## Searching crystals of space group Amm2 for a wanted minimum direct gap

The task is to find a crystal among 11 crystals of space group Amm2 whose minimum direct gap is 1.0 eV. A deviation of 0.1 eV is allowed. We calculate one candidate after another with r2SCAN+D3(BJ) in VASP.

The volume per atom of each candidate was calculated earlier. The next table gives these values.

```
candidate    volume per atom (Å³)
Al3GaSb2As2                25.642
B3PN2                      11.198
B6PN5                      10.041
B2PN                       12.468
AlBAsN                     16.065
Al3PN2                     18.029
Al3B5N8                    10.865
AlB5P3N3                   12.937
GaB5P3N3                   13.134
Al3InSb2As2                26.999
InB5P3N3                   13.515
```

We know something about crystals of space group Amm2 from earlier results. When their volume per atom rises, their minimum direct gap mostly falls. So a candidate with a larger volume per atom likely has a smaller minimum direct gap.

The first candidate is AlBAsN. Its minimum direct gap comes out as 2.7 eV. The last result is too high. We therefore try Al3InSb2As2, whose volume per atom of 26.999 Å³ is larger. This gives 0.7 eV. Draw a straight line through the last two points. It meets the target at a volume per atom of about 25.359 Å³. We take Al3GaSb2As2, with 25.642 Å³, which gives 0.8 eV. Too low. We move to a smaller volume per atom and choose Al3PN2 (18.029 Å³). The result is 1.1 eV. This is the crystal we were looking for. The search stops here.